Calculations with PBEsol in VASP are used to find, among 12 crystals of space group Imm2 that contain nitrogen, a crystal whose density of states near the Fermi level equals 0.31 states/eV per atom to within 0.01 states/eV per atom. Only one candidate is calculated at a time. For each candidate, the volume per atom has been obtained in earlier calculations. These values are collected in the table below.

| candidate | volume per atom (Å³) |
|---|---|
| HfTiCrN3 | 9.82 |
| Ta2CrCN2 | 10.06 |
| Zr3Hf2SiCN3 | 13.21 |
| TaNbCrN3 | 9.91 |
| ZrHf2Ti2N5 | 10.69 |
| In3AsN2 | 18.92 |
| HfTaNbN3 | 10.81 |
| Ta2Nb2VN5 | 10.17 |
| HfTi2CN2 | 10.29 |
| HfNbWN3 | 10.68 |
| V4Co4N | 10.75 |
| HfTaWN3 | 10.66 |

The choice of the next candidate was guided by earlier results for crystals of space group Imm2 that contain nitrogen, according to which the density of states near the Fermi level mostly falls as the volume per atom rises.

The first candidate is In3AsN2, for which a density of states near the Fermi level of 0.10 states/eV per atom is obtained. A crystal with a smaller volume per atom is required because the result lies below the target. Zr3Hf2SiCN3, with a volume per atom of 13.21 Å³, is calculated next and gives 0.31 states/eV per atom. This is within the tolerance of the target, 0.31 states/eV per atom, and this crystal is therefore identified as the one sought. The search ended after two runs.